Using MACE-MPA-0 in MACE, I search for the strain along [100] under uniaxial stress that gives LiBi (P4/mmm) a volume per atom of 24.217 Å³, with a tolerance of 0.009 Å³. Only the following settings can be used for a run: 0, +0.8, +1.6 and +2.4 %.

My first run is at +0.8 % and gives 24.154 Å³.

So far the result has been too low. Stretching a crystal usually gives it more volume, which is why I chose +1.6 % for the next run. The result was 24.215 Å³. With that, the target is met and no further runs are needed.